## Finding the biaxial strain in the (0001) plane that gives Si3GeC4 (P3m1) a chosen volume per atom

At which biaxial strain in the (0001) plane does the volume per atom of Si3GeC4 (P3m1) reach 10.52 Å³ within 0.01 Å³? Determined by calculations with PBEsol in Quantum ESPRESSO. The available settings are limited to -1.5, -1, -0.5 and 0 %.

First run at 0 % gives 10.71 Å³. The result is too high, and stretching a crystal usually gives it more volume. The search therefore continues with -1 %, giving 10.52 Å³. The search is complete after two runs, as this result lies within tolerance.